The volume per atom of MoSiC2 (P3m1) as a function of biaxial strain in the (11-20) plane

At what biaxial strain in the (11-20) plane does the volume per atom of MoSiC2 (P3m1) reach 11.84 Å³ within 0.03 Å³? Runs with PBEsol in GPAW settle this. Calculations are available only at 0, +1.5, +3 and +4.5 %, so the answer must be chosen from these settings.

The search begins at 0 % with a value of 11.41 Å³. Because stretching a crystal usually gives it more volume, a value that is too low calls for a move to +1.5 %. That setting gives 11.62 Å³. A linear estimate places the target at about +3.1 %. At +3 %, the nearest available setting, the result is 11.84 Å³. This meets the target of 11.84 Å³ within the tolerance, and no further runs are needed.

A complete list of the runs, in the order they were made, appears in the table below.

```json
[
  {"strain (%)": 0, "volume per atom (Å³)": 11.41},
  {"strain (%)": 1.5, "volume per atom (Å³)": 11.62},
  {"strain (%)": 3, "volume per atom (Å³)": 11.84}
]
```